Goal: find the biaxial strain in the (010) plane at which the mean nearest-neighbour distance of NbWMo2S8 (Imm2) reaches 2.417 Å, within 0.001 Å. Calculations with PBE+D3(BJ) in the unnamed code are used to answer this. Available settings for the runs: -0.5, 0, +0.5 and +1 %, and no others.

A first run is made at 0 % and gives 2.410 Å. Because stretching a crystal usually moves its atoms apart, a value that is too low means stepping toward +1 %. Result: 2.416 Å. That is within tolerance, so the search stops here.